My aim was to find the biaxial strain in the (001) plane for which the density of Ni11Ge2Se4 (P4mm) comes to 8.01 g/cm³ with an accuracy of 0.02 g/cm³. I did this with rev-vdW-DF2 in VASP 6.6.1. I could only run the calculations at -2.4, -1.2, 0, +1.2 and +2.4 %.

The first calculation was at 0 %, and the result was 7.80 g/cm³.

The value so far was too low. Since stretching a crystal usually lowers its density, I moved to −2.4 %, which gave 8.01 g/cm³.

The result is within the tolerance, which ended the search after two runs.